Finding the thickness of a film with (100) faces that gives PdF2 (P4_2/mnm) a wanted density of states near the Fermi level

The task: find the thickness of a film with (100) faces at which PdF2 (P4_2/mnm) has a density of states near the Fermi level of 0.73 states/eV per atom, to within 0.01 states/eV per atom. Each run is a vdW-DF-cx calculation in SIESTA 5.4.2. Before these calculations, the structures had been relaxed with a different method, PBEsol. Only the settings 4.8, 7.2, 9.6 and 12 Å are available for runs.

Start with 4.8 Å: the result is 0.89 states/eV per atom. The first result, taken at an end of the range, was too high. That leaves settings on one side only, so we go on with 9.6 Å, which yields 0.77 states/eV per atom. Closer, but not there yet, so the next run goes on to 12 Å: 0.73 states/eV per atom. The result is within the tolerance, so no more runs are needed. The search took three runs.